## Crystals that contain silicon: selection by minimum direct gap

This section searches 13 crystals that contain silicon for one with a minimum direct gap of 3.56 eV to within 0.10 eV, calculating the minimum direct gap of each candidate in turn with WC in GPAW. For each candidate, the mean nearest-neighbour distance from earlier calculations is as follows.

```
candidate,structure,mean nearest-neighbour distance (Å)
Si3As4,P-43m,2.4049
SnSiO4,P-6m2,1.6917
SiGe3,P-4m2,2.4238
InSiCN,P3m1,1.8989
SiSn,P3m1,2.5162
Si5Ge3,Amm2,2.3758
Si3P4,P-43m,2.2790
TiSi5N8,F-43m,1.8541
Si5GeC6,P31m,1.8940
SiSn6O8,F-43m,1.9459
SnSiO4,I-4,1.6904
TiSi3C4,Amm2,1.9059
SiC,Imm2,1.7421
```

Earlier results for crystals that contain silicon show that those with a larger mean nearest-neighbour distance mostly have a smaller minimum direct gap. This guides the choice of candidates. SiC is taken first. Result: 1.51 eV. The value is below the target. The next candidate, SnSiO4 (I-4), has a smaller mean nearest-neighbour distance (1.6904 Å) and gives 3.59 eV. This meets the target within the tolerance, and the search among the crystals ends here.